### Pressure and the volume per atom of Ce2BeAs2Te (P-6m2)

Search for the pressure that brings the volume per atom of Ce2BeAs2Te (P-6m2) to 29.745 Å³, within 0.200 Å³. The values are calculated with PBEsol in the unnamed code. The calculations can be done at 0, 1.5, 3, 4.5 and 6 GPa and at no other setting.

Start at 3 GPa. Result: 28.898 Å³. Because pressure lowers the volume per atom and the current value is too low, the next setting to try is 0 GPa. This yields 30.751 Å³. From the last two runs, a straight line puts the target at about 1.6 GPa. At 1.5 GPa the value is 29.764 Å³. The result is close enough to the target 29.745 Å³. No further run is needed.